This report tracks a search among 10 films with (100) faces for an ionisation energy of 5.686 eV within 0.050 eV, using LDA in Quantum ESPRESSO, one candidate per run. Earlier calculations have already provided the band gap of every candidate:

| candidate | crystal structure | film | band gap (eV) |
|---|---|---|---|
| MgZn2O3(100) | C2/m | 8.9 Å | 0.521 |
| YSc5N6(100) | C2/m | 9.6 Å | 0.231 |
| Zr2TeSO2(100) | P2_1 | 11.6 Å | 0.951 |
| Ga2InAs3(100) | Imm2 | 6.1 Å | 0.189 |
| HfTiO4(100) | I-4m2 | 5.8 Å | 2.570 |
| SiSn(100) | Pmma | 4.1 Å, H-capped | 1.731 |
| Sr2MgWO6(100) | I4/m | 8.2 Å | 1.829 |
| ZrHfO4(100) | Pmmn | 7.1 Å | 3.462 |
| GaIn2As3(100) | I-4m2 | 4.2 Å | 1.092 |
| SnPb4Se5(100) | I4/mmm | 8.5 Å | 0.667 |

The choice is guided by earlier results for films with (100) faces: there, a larger band gap mostly means a higher ionisation energy. Run 1, HfTiO4(100): 6.910 eV. Above target. The next candidate, GaIn2As3(100), has a smaller band gap of 1.092 eV and gives 5.212 eV. A straight line through the last two results puts the target at a band gap of about 1.505 eV. Of the remaining candidates, SiSn(100) comes nearest (1.731 eV) and gives 5.051 eV. Contrary to the rule of thumb, SiSn(100) moved the result away from the target. Band gap alone does not decide it, and we go on. Since the value is too low, we pick Sr2MgWO6(100), whose band gap is larger at 1.829 eV. The result is 5.716 eV. This crystal fits the target within tolerance, so the search stops here.